Goal of this workflow: a formation energy of -0.0519 eV/atom (within 0.0010 eV/atom) for Ag4TeSe5 (I4/m), reached by adjusting the share of Se replaced by S. Each run is a PBEsol calculation in VASP. Only the following settings are available for runs: 0, 40, 60, 80 and 100 %.

The first run, at 40 %, gives -0.0411 eV/atom. We are above the target, but one run does not give us a slope. At 0 %, the next run gives -0.0520 eV/atom. This is within the tolerance of the target, so the search stops here.